The aim is to find, among 13 crystals that contain gallium, one with a minimum optical phonon frequency of 154 cm⁻¹, within 6 cm⁻¹. Candidates are calculated one after the other with PBE in Quantum ESPRESSO.

Candidates, with their mean atomic mass as already known:

| candidate | structure | mean atomic mass (u) |
|---|---|---|
| ScGaN2 | P3m1 | 35.67 |
| CaGa2P2 | P6_3/mmc | 48.29 |
| Ga2AsP | R3m | 61.34 |
| Ga3AlN4 | P-43m | 36.52 |
| GaAlAs2 | P-4m2 | 61.64 |
| Li2AlGaO4 | C2/m | 21.82 |
| Al2GaInN4 | P-42m | 36.82 |
| Y2GaInN4 | P-42m | 52.30 |
| Al2GaN3 | Immm | 27.62 |
| AlGaInSb3 | P3m1 | 96.13 |
| CaLiGaF6 | P-31c | 25.64 |
| Ga2Au | antifluorite | 112.14 |
| Al5GaN6 | R3 | 24.06 |

Earlier results for crystals that contain gallium show that those with a higher mean atomic mass mostly have a lower minimum optical phonon frequency. This guides the choice of candidates.

For Al5GaN6, the first candidate, the minimum optical phonon frequency is 198 cm⁻¹. The value is too high. The candidate Y2GaInN4 has a higher mean atomic mass, 52.30 u, and its result is 122 cm⁻¹. By a linear estimate, the target corresponds to a mean atomic mass of about 40.41 u. Among the remaining crystals, Al2GaInN4 at 36.82 u is closest. It gives 151 cm⁻¹. The crystal meets the criterion, so no further candidate is needed. Total: three runs.